The question here is which biaxial strain in the (110) plane gives GaIn3Te4 (I422) a volume per atom of 32.8 Å³, to within 0.1 Å³. Calculations with PET-MAD-S 1.6, run in UPET, are used to answer it. Within this protocol, a run can be made at each of -3, -1.5, 0, +1.5 and +3 %, and at no setting outside this list.

The first run, at 0 %, gives 32.1 Å³.

Because stretching a crystal usually gives it more volume, a result that is too low tells us which side to search next. The protocol takes +3 % and obtains 33.5 Å³.

A straight line through the last two runs reaches the target at about +1.5 %. The nearest available setting is +1.5 %, which gives 32.8 Å³.

That is within the tolerance, and no further run is needed.